The task is to find, among 11 crystals that contain phosphorus, one whose minimum direct gap equals 0.801 eV within 0.050 eV. Each candidate is calculated in turn with GPAW 26.7.0 at the PBE+D3(BJ)+SOC level. The crystal structures were relaxed beforehand with PBE. For each candidate, the mean atomic mass is available in advance, as shown below.

```
candidate    structure  mean atomic mass (u)
GaIn3P4          P-43m                  67.3
Ga2AsP           P-4m2                  61.3
Al2AsP           P-4m2                  40.0
InP           wurtzite                  72.9
AlP        zinc blende                  29.0
Al4SbAsP2         Pmm2                  45.8
AlGa2P3           P3m1                  43.2
GaAlP2             R3m                  39.7
AlGa2SbP2        I-4m2                  58.4
GaP           wurtzite                  50.3
Ga2AsP             R3m                  61.3
```

Earlier results for crystals that contain phosphorus show that a higher mean atomic mass mostly goes with a smaller minimum direct gap. This is used to guide the choice of candidates.

The first crystal calculated is GaIn3P4, with a minimum direct gap of 0.602 eV.

The value falls short of the target. Next, Ga2AsP (P-4m2) is chosen for its lower mean atomic mass (61.3 u), and 0.784 eV is obtained.

The crystal looked for is thus identified, its result matching the target of 0.801 eV.